Search among crystals that contain lithium for a given density

Which of 13 crystals that contain lithium has a density of 3.481 g/cm³, within 0.200 g/cm³? Runs with PBEsol in SIESTA test one candidate at a time. Known mean atomic mass of the candidates:

\begin{tabular}{lrr}
\hline
candidate & structure & mean atomic mass (u) \\
\hline
NaLi5S3 & Imm2 & 17.10 \\
Li4S3O & P3m1 & 17.49 \\
Li2SnS3 & Cmc2\_1 & 38.13 \\
LiI & rock salt & 66.92 \\
Li16Sb2N8O & R-3 & 17.87 \\
Li4CdAu2Sn & R3m & 81.60 \\
Li3Bi & P6\_3/mmc & 57.45 \\
LiNbO3 & cubic perovskite & 29.57 \\
NaLiMn3Te4 & Cm & 78.35 \\
LiCuSi & P-62m & 32.86 \\
LiBeAs & P6\_3/mmc & 30.29 \\
LiAg3 & P6\_3/mmc & 82.64 \\
LiAg2 & P-3m1 & 74.23 \\
\hline
\end{tabular}

Among crystals that contain lithium, a higher mean atomic mass mostly goes with a higher density, according to earlier results. We use this to choose the next candidate.

First candidate: LiAg2. Its density comes out at 7.696 g/cm³.

This is too high. The next choice is LiBeAs, whose mean atomic mass is lower, at 30.29 u. It gives 3.386 g/cm³.

This crystal meets the target. The search is complete.